This section searches 12 crystals of space group P4/mmm for a maximum zone-centre phonon frequency without LO shift of 726.77 cm⁻¹, with a tolerance of 20.00 cm⁻¹. The calculations use MACE-MPA-0 in MACE and proceed candidate by candidate. Earlier calculations give the mean nearest-neighbour distance of every candidate. These values are collected in the following table.

```
candidate,mean nearest-neighbour distance (Å)
Lu8Te3SO8,2.3875
NbInPb2O6,2.1855
ScInN2,2.3031
Ba2TaRuO6,2.1784
Ba2Ca2ZnPd3O8,2.1412
TiTaNb2C4,2.2261
MgTiAl2O6,1.9512
MnCo6Pt,2.5229
ZrRu2PbO6,2.1096
La2InCu,3.2382
Ta3Al5W2,2.7831
Sr2ZrPbO6,2.2771
```

Among crystals of space group P4/mmm, a larger mean nearest-neighbour distance has in earlier results mostly gone together with a lower maximum zone-centre phonon frequency without LO shift. The search draws on this tendency.

We begin with Sr2ZrPbO6, which gives 700.86 cm⁻¹. Too low a result points to a crystal with a smaller mean nearest-neighbour distance. The choice is TiTaNb2C4, with 2.2261 Å. It yields 568.36 cm⁻¹. The result for TiTaNb2C4 moved away from the target, against the rule of thumb. The mean nearest-neighbour distance is evidently not all that counts. The search continues. The next candidate, MgTiAl2O6, has a smaller mean nearest-neighbour distance of 1.9512 Å, since the last result was too low. It gives 855.51 cm⁻¹. Through the two latest results we draw a straight line, which meets the target near a mean nearest-neighbour distance of 2.0744 Å. We take ZrRu2PbO6, with 2.1096 Å, and obtain 772.22 cm⁻¹. The straight line through the previous two results points to a mean nearest-neighbour distance of about 2.1960 Å. The nearest candidate left is NbInPb2O6, whose mean nearest-neighbour distance is 2.1855 Å. The result is 719.34 cm⁻¹. With 719.34 cm⁻¹, NbInPb2O6 lies within the tolerance. The search ends after five runs.